The mean nearest-neighbour distance of La2ScAlO6 (C2/m) as a function of biaxial strain in the (100) plane

The aim is to find the biaxial strain in the (100) plane that brings the mean nearest-neighbour distance of La2ScAlO6 (C2/m) to 2.022 Å, to within 0.002 Å. Calculations use MACE-MPA-0 in MACE. We can run at -1.5, 0, +1.5 and +3 % only.

Starting at 0 %, the calculation yields 2.037 Å.

Next comes -1.5 %, chosen because stretching a crystal usually moves its atoms apart and the value so far is too high. This run gives 2.021 Å.

Since this falls within the tolerance, no further run is needed.

For exactly 2.022 Å, interpolation between runs suggests about -1.41 %.